At what thickness of a film with (010) faces does the density of states near the Fermi level of Hf2Ti2CN (Cmmm) come to 0.73 states/eV per atom, within 0.02 states/eV per atom? I answered this with PBE calculations in VASP. Only a fixed set of settings was available for the calculations, namely 3.8, 7.6, 11.4 and 15.3 Å, so the answer has to be one of these.

The first run, at 3.8 Å, gives 1.11 states/eV per atom. The first run used the setting at one end of the available range, and the value it gave was too high. This meant that only the settings on one side of it were left to try, so the next run used 7.6 Å, which gave 1.02 states/eV per atom.

This is closer but still short of the target, so I moved further in the same direction to 11.4 Å, which gives 0.82 states/eV per atom. The change was in the right direction but too small, so a run was made further along at 15.3 Å, giving 0.72 states/eV per atom. As this falls within the tolerance, no further runs were needed.